We want the mean nearest-neighbour distance of ScSb (rock salt) to be 2.8430 Å, give or take 0.0100 Å. The setting we change is the share of Sb replaced by P. Each run is a PBEsol calculation in Quantum ESPRESSO 7.5. The calculations can be done at 0, 25, 50, 75 and 100 %. No other settings are available.

Our first setting is 50 %. It gives 2.7741 Å. We are below the target, but one run gives no direction. The second run, at 25 %, gives 2.8408 Å. That is within the tolerance, so the search stops here.